Search for a given refractive index among crystals that contain bromine

To find which of 12 crystals that contain bromine came to a refractive index of 2.42, within 0.04, candidates were calculated singly in VASP 6.6.1 with PBE+D3(BJ).

Below, each candidate is listed with its band gap, taken from earlier calculations.

```
candidate  structure  band gap (eV)
ZrBrN           Pmmn           1.81
Mg2BrCl3          Cm           4.94
Bi2IBrO2        P4mm           1.59
BiSbBr2O2       Imma           1.64
ZnGeBr6           R3           1.35
Mg4I7Br         P3m1           3.49
Mg4I3Br5          Cm           3.66
GaSBr           Pmmn           1.44
CaBr2      CdI2 type           4.40
MgB2Br8        P-3m1           2.12
Sb2S2IBr      Pmn2_1           1.70
BiBrO         P4/nmm           2.17
```

In earlier results for crystals that contain bromine, those with a larger band gap tended to have a lower refractive index. Candidates were chosen with this in mind. The search began with GaSBr, which gave 2.52. The result was too high, so a crystal with a larger band gap was taken next: ZrBrN, whose band gap is 1.81 eV. It gave 2.41. This crystal matched the target of 2.42, and the search was ended after two runs.